Among 12 crystals that contain silicon, one with an elastic constant C13 of 99 GPa (tolerance 6 GPa) is wanted. Candidates are calculated singly with PET-OMat-S in UPET.

The table lists the formation energy of each candidate, taken from earlier calculations.

| candidate | structure | formation energy (eV/atom) |
|---|---|---|
| Si7Ge5 | P3m1 | 0.025 |
| TaNiSi2 | I4/mmm | -0.178 |
| Si5PbN8 | I-4 | -0.606 |
| Nb3Co3SiGe2 | P-62m | -0.473 |
| VIrSi | P-62m | -0.612 |
| Si4GeC3 | P-4m2 | 0.063 |
| Ta6VSiC4 | P-6m2 | -0.491 |
| Si3GePb2 | P-6m2 | 0.354 |
| MgAl3Si8 | R-3m | 0.191 |
| PdRuSi4 | P4/mmm | -0.290 |
| Sc2MnSiN4 | P-6m2 | -0.841 |
| BaSrSi4 | P-3m1 | -0.343 |

Among crystals that contain silicon, a higher formation energy has mostly gone with a lower elastic constant C13 in earlier results. The search uses this to pick candidates. For Nb3Co3SiGe2, the first candidate, the calculated elastic constant C13 is 156 GPa. Since the value is too high, we choose TaNiSi2, whose formation energy is higher at -0.178 eV/atom. The result is 97 GPa. The search therefore ends here, with this crystal as the one sought.